Target formation energy: -2.5547 eV/atom, within 0.0600 eV/atom. Candidates: 14 crystals that contain germanium. Calculated one by one, PBE, VASP. Volume per atom of the candidates, from earlier calculations:

```json
[
  {"candidate": "ScGe4Sn3 (Pm-3m)", "volume per atom (Å³)": 23.84},
  {"candidate": "NiPtGe (I-4m2)", "volume per atom (Å³)": 15.49},
  {"candidate": "Si14GeSn (P-42m)", "volume per atom (Å³)": 21.42},
  {"candidate": "Ti2PdPtGe4 (Pm)", "volume per atom (Å³)": 16.98},
  {"candidate": "Zr2GeO6 (I4/mmm)", "volume per atom (Å³)": 10.71},
  {"candidate": "Sm2Co3Ge5 (C2/c)", "volume per atom (Å³)": 16.82},
  {"candidate": "TmSc2CoGe3 (C2/m)", "volume per atom (Å³)": 18.50},
  {"candidate": "Pd5Pt3Ge8 (Pm)", "volume per atom (Å³)": 16.72},
  {"candidate": "Si4GeSn4C3 (Cm)", "volume per atom (Å³)": 19.47},
  {"candidate": "SmMn6Ge2Sn4 (P6/mmm)", "volume per atom (Å³)": 16.77},
  {"candidate": "La2FeMoGe2 (P-4m2)", "volume per atom (Å³)": 21.97},
  {"candidate": "Pd3Ge (Cu3Au type)", "volume per atom (Å³)": 15.19},
  {"candidate": "NiPt5SiGe2 (Pm)", "volume per atom (Å³)": 15.00},
  {"candidate": "ZnGa2Cd2GeO8 (Cm)", "volume per atom (Å³)": 12.21}
]
```

For crystals that contain germanium, a larger volume per atom mostly goes with a higher formation energy. That is from earlier results. We use it to pick the next candidate.

First candidate: ZnGa2Cd2GeO8. Formation energy: -1.4480 eV/atom. The value is too high. With a smaller volume per atom of 10.71 Å³, Zr2GeO6 is next and gives -2.5156 eV/atom. So this crystal meets the target of -2.5547 eV/atom. Search finished after two runs.